Choice of share of Ni replaced by Pt for a set lattice parameter b of Ni4Si3Ge (Pm)

This entry seeks the share of Ni replaced by Pt at which Ni4Si3Ge (Pm) has a lattice parameter b of 3.293 Å. A deviation of 0.020 Å is accepted. The runs use PET-OMat-S in UPET. The permitted settings are 0, 25, 50, 75 and 100 %. Runs at other settings are not possible.

The search starts at 75 %. The value there is 3.581 Å. This is too high. One run does not show which way to go. A second run at 25 % gives 3.423 Å. More of the same change is needed. At 0 % the value is 3.282 Å. The result matches the target of 3.293 Å within the tolerance. The search stops after three runs. Interpolation between the runs puts exactly 3.293 Å at about 2.0 %.

Table of runs, in order of calculation:

```
share replaced (%),b (Å)
75,3.581
25,3.423
0,3.282
```